Matching a target exciton binding energy within crystals that contain silicon

Looking among 10 crystals that contain silicon for an exciton binding energy of 0.56 eV within 0.02 eV. Exciton binding energy is calculated for one candidate at a time, with HSE06+BSE in VASP. All structures had been relaxed with r2SCAN before these calculations. The table gives the refractive index at 589 nm with excitons of each candidate, taken from earlier calculations.

```
candidate   structure  refractive index at 589 nm, with excitons
HfSi3O8          C2/m                                       1.92
CaSiN2          I-42d                                       2.26
SiBPN4             R3                                       2.03
ZrSiO4       I4_1/amd                                       2.04
TiSi3O8          C2/m                                       2.05
HfSiO4       I4_1/amd                                       2.02
Mg3ZnSi2O8       R-3m                                       1.75
SnSiO4           P312                                       1.69
Zr2SiGeO8         I-4                                       2.15
Sc2Si2O7         C2/m                                       1.91
```

Among crystals that contain silicon, a higher refractive index at 589 nm with excitons has mostly gone with a smaller exciton binding energy in earlier results. The choice follows this.

First candidate: SiBPN4, exciton binding energy 0.85 eV. This is too high, so a crystal with a higher refractive index at 589 nm with excitons is taken next: CaSiN2, whose refractive index at 589 nm with excitons is 2.26. It gives 0.52 eV. That is too low, so the next candidate has a lower refractive index at 589 nm with excitons: Zr2SiGeO8, with 2.15. It gives 0.76 eV. The search stops here. Judging by the results so far and the rule that guided the search, the wanted crystal has a refractive index at 589 nm with excitons between 2.15 and 2.26. None of the candidates not yet tried is in that range. The closest so far is CaSiN2, with 0.52 eV.